# Choosing among crystals of space group P-6m2 that contain arsenic to match a set Young's modulus

The question here is which of 13 crystals of space group P-6m2 that contain arsenic has a Young's modulus of 66.1 GPa, to within 6.0 GPa. We calculate the Young's modulus for one candidate at a time with PET-OMat-S in UPET.

Earlier calculations give the following formation energies for the candidates.

```
candidate      formation energy (eV/atom)
Ca2Y2As2C                           -0.65
Co2AsP                              -0.37
Cr2AsP                              -0.27
CaLiAs                              -0.91
Ni2SbAs                             -0.24
MgMn6Al3As3                         -0.20
KSnAsCl2                            -0.95
Ba2CuAuAs2                          -0.82
MgMn6AlGa2As3                       -0.19
Ca2AsBr                             -1.43
TiMn6Al3As3                         -0.31
KHfAsCl2                            -1.44
MgMn6Al2GaAs3                       -0.19
```

For crystals of space group P-6m2 that contain arsenic, previous results suggest that the Young's modulus is usually higher when the formation energy is higher. This steers the search.

Starting with Co2AsP, the result is 174.5 GPa. Too high, then, so we look for a lower formation energy and pick KSnAsCl2 (-0.95 eV/atom). The result is 16.1 GPa. From a straight line through the last two results, the formation energy we want is about -0.77 eV/atom. The nearest remaining candidate is Ba2CuAuAs2 (-0.82 eV/atom), giving 72.5 GPa. The last two results, taken on a straight line, reach the target at a formation energy of approximately -0.83 eV/atom. The candidate closest to this value is CaLiAs (-0.91 eV/atom), for which the result is 65.4 GPa. This is the crystal we were looking for, so the search ends here.